### Volume per atom of IrRu (WC type) as a function of biaxial strain in the (0001) plane

For IrRu (WC type), the volume per atom depends on the biaxial strain in the (0001) plane. Using PBEsol in VASP, we search for the biaxial strain in the (0001) plane that gives 13.61 Å³, within 0.04 Å³. Consider only -3, -2, -1 and 0 %, since runs at any other setting are not possible here.

A first calculation at -3 % gives 13.11 Å³. With the value too low, the next setting is chosen on the side indicated by the fact that stretching a crystal usually gives it more volume. This is -1 %, and the result is 13.50 Å³. A linear estimate based on the last two runs gives about -0.4 %. At 0 %, the nearest available setting, the result is 13.70 Å³. No available setting meets the tolerance. The target 13.61 Å³ falls between the results for -1 % and 0 %, which are adjacent settings. The closest result is 13.70 Å³, at 0 %. A straight line between the two results gives about -0.5 % for the target.

The runs described above are listed below in the order in which they were made.

| strain (%) | volume per atom (Å³) |
|---|---|
| -3 | 13.11 |
| -1 | 13.50 |
| 0 | 13.70 |